This section searches 9 crystals with the rock-salt structure that contain sulfur for a maximum zone-centre phonon frequency without LO shift of 122.3 cm⁻¹, within 6.0 cm⁻¹. Each candidate is calculated in turn with MACE-MPA-0 in MACE 0.3.16.

For each candidate, the bulk modulus is already known from previous calculations. The table collects these values.

\begin{tabular}{lr}
\hline
candidate & bulk modulus (GPa) \\
\hline
BaS & 44.2 \\
ThS & 114.3 \\
LuS & 104.5 \\
LaS & 81.3 \\
ScS & 105.2 \\
PbS & 50.0 \\
YS & 89.8 \\
CdS & 71.2 \\
ZrS & 136.6 \\
\hline
\end{tabular}

For crystals with the rock-salt structure that contain sulfur, earlier results link bulk modulus and maximum zone-centre phonon frequency without LO shift. A higher value of one mostly comes with a higher value of the other. The choice of candidates follows this. The search starts with ScS. The result is 283.2 cm⁻¹. The target is lower than this. A lower bulk modulus is needed. PbS, with 50.0 GPa, yields 23.9 cm⁻¹. A linear estimate gives about 70.9 GPa for the bulk modulus. Among the remaining crystals, CdS at 71.2 GPa is nearest. It gives 122.9 cm⁻¹. The result matches the target of 122.3 cm⁻¹ within the tolerance. The search ends with this crystal.